A search among crystals that contain magnesium for a given band gap

The target is a band gap of 1.745 eV, within 0.100 eV. There are 11 crystals that contain magnesium to choose from. Each is calculated in turn with PBE+D2 in Quantum ESPRESSO. All structures come from an earlier relaxation with PBEsol.

The candidates and their known mean atomic masses are listed below.

```
candidate	structure	mean atomic mass (u)
Mg2Cd2TeSeS2	Pm	68.02
MgV2O6	C2/m	24.69
MgTiO3	R-3	24.03
MgZr2O5	Cmcm	35.84
Mg6TeSeO12	R-3	27.22
MgZnO2	P3m1	30.42
MgZnSe2	R3m	61.91
MgO	rock salt	20.15
MgCu2SnTe4	I-4	97.56
MgZn5Te6	Pmm2	93.07
MgZn5S6	Pmm2	45.30
```

Among crystals that contain magnesium, a higher mean atomic mass mostly goes with a smaller band gap. This follows from earlier results and guides the search. First, MgZr2O5 is calculated. The result is 4.386 eV. Too high. A crystal with a higher mean atomic mass is next. MgZn5Te6 has 93.07 u and gives 1.450 eV. The result is below the target. The next choice is Mg2Cd2TeSeS2, with a lower mean atomic mass of 68.02 u. It gives 0.939 eV. This goes against the rule of thumb. Mg2Cd2TeSeS2 moved the result away from the target, so other factors besides the mean atomic mass matter. The search continues. Since the value is too low, we move to a lower mean atomic mass. The candidate is MgZn5S6 (45.30 u), which gives 2.344 eV. By a linear estimate, the target needs a mean atomic mass of about 54.99 u. Among the remaining crystals, MgZnSe2 is closest at 61.91 u. Its result is 1.679 eV. The value fits the target within the tolerance. The search ends after five runs.